We want the share of In replaced by Al at which the formation energy of Ga5In3As8 (Cm) comes to −0.2966 eV/atom, give or take 0.0050 eV/atom, and we are finding it with MACE-MPA-0 in MACE 0.3.16. Only 0, 33.3, 66.7 and 100 % are open to us as settings for the runs.

We started at 100 % and got −0.4032 eV/atom. A value that is too low from the very end of the range narrows things down to one side. Our next run therefore used 33.3 %, and it returned −0.3247 eV/atom. A straight line through the last two runs reaches the target at about 9 %. The nearest setting we can use is 0 %, which gives −0.2945 eV/atom. That result falls inside the tolerance, which completes the search.